Finding the thickness of a film with (001) faces that gives CsGaS2 (C2/c) a chosen mean nearest-neighbour distance

At which thickness of a film with (001) faces does the mean nearest-neighbour distance of CsGaS2 (C2/c) come to 2.60 Å, within 0.01 Å? Calculations with PBE in GPAW answer this. Runs are available only at the following settings: 5.5, 8.3, 11.1 and 13.8 Å.

At 8.3 Å, the starting point, the result is 2.58 Å.
That is too low. One run does not show which way to go, so a second run follows at 5.5 Å. It gives 2.56 Å.
Since the result moved away from the target, the next run is made at 11.1 Å, on the opposite side. It yields 2.60 Å.
This result is close enough to the target of 2.60 Å, and the search stops after three runs.